# Looking through crystals that contain tantalum for a given formation energy

Here we search among 14 crystals that contain tantalum for one with a formation energy of -3.048 eV/atom, within 0.100 eV/atom. Each candidate is calculated in turn with PBEsol in VASP 6.6.1.

For every candidate we already know the mean atomic mass, given in the following table.

| candidate | structure | mean atomic mass (u) |
|---|---|---|
| Ta2Co3RhRu2 | C2/m | 105.47 |
| HfTa2C3 | Cmmm | 96.07 |
| TaC | P-62m | 96.48 |
| LiTaO3 | R-3 | 47.18 |
| TaMo3As4 | P-6m2 | 96.06 |
| Ta2AlGa | Pmmm | 114.65 |
| TaWN2 | Imm2 | 98.20 |
| Ta2HgMo | Heusler | 164.61 |
| Hf3Ta3C2N | P3 | 124.04 |
| LiLaTa2O7 | I-4m2 | 56.34 |
| Ta2Nb2CN3 | C2/m | 75.22 |
| TaNbAs2 | Pc | 105.92 |
| TaNbAsP | Cm | 94.94 |
| TiTaO4 | I-4m2 | 48.80 |

Previous results for crystals that contain tantalum point to a simple trend, in which those with a higher mean atomic mass mostly also have a higher formation energy. The choice of candidates follows this trend. For the first candidate, Ta2HgMo, the calculation gives 0.283 eV/atom. To bring the result down, we choose LiLaTa2O7, whose mean atomic mass is lower at 56.34 u. The calculation gives -3.015 eV/atom. Its value matches the target of -3.048 eV/atom within the tolerance, so this is the crystal the search was meant to find.